## Searching over pressure for a target maximum zone-centre phonon frequency without LO shift in GaBPN (P3m1)

The task is to find the pressure at which GaBPN (P3m1) has a maximum zone-centre phonon frequency without LO shift of 903.88 cm⁻¹. A result within 4.00 cm⁻¹ counts. We use WC in SIESTA. Keep in mind that we cannot pick any setting we like. Runs exist for 0, 5, 10 and 15 GPa and nothing else.

The first run is at 10 GPa. It gives 960.44 cm⁻¹. We are too high, and one point says nothing about the slope. Next we run at 5 GPa, and get 934.58 cm⁻¹. A linear estimate gives about -0.9 GPa. We pick 0 GPa, the closest available setting. The run gives 906.05 cm⁻¹. This is close enough to the target of 903.88 cm⁻¹. We stop here.